At which biaxial strain in the (001) plane does Ni2SiGe (P2_1) attain a volume per atom of 11.826 Å³, within 0.010 Å³? PBEsol calculations in VASP address this. We considered exclusively the values -2.4, -1.2, 0, +1.2 and +2.4 %.

A first calculation at 0 % returns 11.926 Å³. The value so far is too high. Since stretching a crystal usually gives it more volume, the next run uses −1.2 % and gives 11.868 Å³.

Following a straight line through the latest pair of runs points to roughly −2.1 %. The calculation at −2.4 % returns 11.831 Å³. This value is within the tolerance, and the search stops here after three runs.

The table below collects every run reported here, ordered as carried out.

| strain (%) | volume per atom (Å³) |
|---|---|
| 0 | 11.926 |
| −1.2 | 11.868 |
| −2.4 | 11.831 |